Among 15 crystals that contain zinc, we look for one whose bulk modulus is 116.82 GPa, give or take 4.00 GPa, using MACE-MPA-0 in MACE to calculate one candidate after another. The following table lists the volume per atom of the candidates, known from earlier calculations.

| candidate | volume per atom (Å³) |
|---|---|
| Zn4TeSeS2 (P3m1) | 23.258 |
| V2ZnAl5 (Cmmm) | 14.239 |
| Ca3ZnO (Pm-3m) | 22.810 |
| ZnSnBi2O6 (R3) | 14.020 |
| Mg2Zn3CdO6 (C2) | 12.980 |
| MgZnO2 (R-3m) | 9.900 |
| HfTiZn2O6 (C2/m) | 12.695 |
| Ca2ZnCdO4 (Cm) | 15.765 |
| Mg2ZnCdAgAu (P-6m2) | 18.894 |
| Mg4ZnO5 (I4/m) | 9.738 |
| V4ZnC3 (P6_3/mmc) | 10.528 |
| MgZnCd4O6 (P3m1) | 15.391 |
| ZnSnTeC (R3m) | 21.573 |
| Mg2Zn5CdO8 (Cm) | 12.850 |
| MgZn6CdO8 (Imm2) | 13.525 |

A pattern from earlier results for crystals that contain zinc helps here: those whose volume per atom is larger mostly have a bulk modulus that is lower. We begin with ZnSnTeC. Its bulk modulus comes out as 56.98 GPa. That is too low, so the next candidate should have a smaller volume per atom: Ca2ZnCdO4, at 15.765 Å³. It gives 83.58 GPa. Since the result is too low, the search turns to HfTiZn2O6, whose volume per atom is smaller at 12.695 Å³. Its result is 136.39 GPa. A linear estimate from the last two results points to a volume per atom near 13.833 Å³. The closest remaining candidate is ZnSnBi2O6, with 14.020 Å³, and its result is 79.50 GPa. A straight line through the last two results puts the target at a volume per atom of about 13.151 Å³. Of the crystals left, Mg2Zn3CdO6 comes nearest, at 12.980 Å³, and gives 110.84 GPa. The last two results, taken along a straight line, suggest a volume per atom of about 12.782 Å³. Among the remaining candidates, Mg2Zn5CdO8 with 12.850 Å³ lies closest. Its result is 115.91 GPa. This is the crystal the search was looking for, found after six runs.